Which pressure gives TaAs (I4_1md) the wanted elastic constant C44

Problem: at which pressure does the elastic constant C44 of TaAs (I4_1md) reach 103 GPa, within 1 GPa? I answer this with PBEsol calculations in VASP 6.6.1. The settings available to me are 0, 4, 8 and 12 GPa, and nothing in between.

My first calculation is at 0 GPa, and the result is 96 GPa. I began with the setting at the end of the range. The value there is too low, so the remaining candidates all lie on one side, and I continue with 8 GPa, which gives 103 GPa. I am now within the tolerance of the target and stop after two runs.